Ionisation energy of AlAs (zinc blende) as a function of thickness of a film with (110) faces

This search seeks the thickness of a film with (110) faces at which the ionisation energy of AlAs (zinc blende) equals 5.708 eV within 0.020 eV, computed with PBEsol in CP2K. Before these calculations, each structure was relaxed with r2SCAN. Calculations are available only at 4, 8, 12.1 and 16.1 Å.

We begin at 8 Å and obtain 5.368 eV. Too low, but the trend is not yet known. A second run at 4 Å yields 5.704 eV. With this result within tolerance, the search for 5.708 eV ends.